Target net spin moment per atom for MnFe2Ni3 (P4/mmm): search over the biaxial strain in the (001) plane

This section finds the biaxial strain in the (001) plane that gives MnFe2Ni3 (P4/mmm) a net spin moment per atom of 1.542 μB. The tolerance is 0.010 μB. PBE calculations in VASP are used. Only the settings -1, -0.5, 0, +0.5 and +1 % can be used.

We start at 0 %. The result is 1.469 μB. The value is below the target. To find the direction, we run at -0.5 % and get 1.446 μB.

A straight line through the last two runs reaches the target at about +1.59 %. The nearest available setting is +1 %. It gives 1.703 μB. Between 0 % and +1 % the result crosses the target. At +0.5 % it is 1.535 μB. This value is within the tolerance of the target. The search took four runs in total.